Screening crystals that contain silver by Fermi velocity

Which of 11 crystals that contain silver has a Fermi velocity of 1.727 ×10⁵ m/s, within 0.300 ×10⁵ m/s? We calculate the Fermi velocity with PBEsol in GPAW, one candidate at a time. The mean nearest-neighbour distance of each candidate is known from earlier calculations and appears below.

```
candidate     structure  mean nearest-neighbour distance (Å)
CoAgBr2             R3m                                 2.44
InAg2Ge         Heusler                                 2.91
AgSb          NiAs type                                 2.82
MgAgSb     half-Heusler                                 2.80
AgW                R-3m                                 2.76
Ag2HgSn           F-43m                                 2.97
AlNi2Ag           F-43m                                 2.55
InAg2Sn          P4/mmm                                 3.04
Co3Ag             P-6m2                                 2.46
Sc2CuAg            P4mm                                 2.78
AgSbSe2          P4/mmm                                 2.78
```

Earlier results on crystals that contain silver guide the selection. Where the mean nearest-neighbour distance is larger, the Fermi velocity is mostly higher as well.

1. The candidate InAg2Ge goes first and gives 9.379 ×10⁵ m/s.
2. That is too high, so the next candidate has a smaller mean nearest-neighbour distance: Co3Ag, at 2.46 Å. It gives 2.845 ×10⁵ m/s.
3. Since the value is too high, we choose CoAgBr2, whose mean nearest-neighbour distance is smaller at 2.44 Å. Its result is 1.612 ×10⁵ m/s.

The result matches the target of 1.727 ×10⁵ m/s within the tolerance. This is the crystal the search looks for.